Finding the biaxial strain in the (0001) plane that gives MoSeS (P-6m2) a target minimum direct gap

The aim is to find the biaxial strain in the (0001) plane at which MoSeS (P-6m2) has a minimum direct gap of 1.98 eV (tolerance 0.03 eV). Calculations were run with PBE0 in PySCF 2.15.1. Structures were taken as relaxed with PBE+D3(BJ) prior to the calculations reported here. The available settings are limited to -2, -1, 0, +1 and +2 %.

The first run, at +2 %, gives 1.70 eV. An undershoot at the very first run, which used the outermost setting, leaves a single direction open. Moving one step in that direction, to +1 %, gives 1.83 eV. On a straight-line estimate the target falls at about -0.2 %, so the next run is at the nearest setting, 0 %. It gives 1.97 eV. This is within the tolerance of the target, so the search ends here.